## Target band gap of BP (zinc blende) via control of pressure

Target: band gap of BP (zinc blende) equal to 1.21 eV, tolerance 0.01 eV. Variable: pressure. Method: PBE. Program: the unnamed code. Runs are available only at the following settings: -2, -1, 0, 0.9, 2.1, 4.5, 9, 15, 22.5 and 30 GPa.

At 22.5 GPa, the calculated value is 1.08 eV. Result too low. To establish the direction, the next run is at 30 GPa: 1.03 eV.

A straight line through the two most recent results crosses the target at approximately 3.00 GPa. Calculated at 2.1 GPa: 1.23 eV. From a linear estimate the target lies at about 4.89 GPa. At 4.5 GPa, the nearest available setting, the value is 1.21 eV. The result agrees with the target of 1.21 eV within the tolerance. The search is complete after four runs.